The strain along [1-100] under uniaxial stress is varied until the volume per atom of NaYbSe2 (R-3m), calculated with PBE in VASP, lies within 0.020 Å³ of 24.808 Å³. The choice is limited to -3, -2, -1 and 0 %, since runs are possible only there.

A first run at 0 % yields 25.193 Å³. −1 % comes next and gives 25.063 Å³. It was chosen because the value so far is too high and stretching a crystal usually gives it more volume. Through the last two results, a straight line meets the target at about −3.0 %, so the next run is at −3 %. It gives 24.813 Å³. That lies close enough to the target of 24.808 Å³, and the search stops here.